At which pressure does the Fermi velocity of Zn2HgSn (F-43m) reach 11.854 ×10⁵ m/s, within 0.020 ×10⁵ m/s? We answer this with PBEsol calculations in GPAW. The available settings are 0, 1, 2, 3 and 4 GPa. No other settings can be run.

A first calculation at 1 GPa returns 11.499 ×10⁵ m/s. Below target. With only one run the direction is unclear, so we test 0 GPa, which gives 11.366 ×10⁵ m/s.

The linear estimate is about 3.7 GPa. We use 4 GPa, the nearest setting, and obtain 11.843 ×10⁵ m/s. The value is close enough. The search ends after three runs.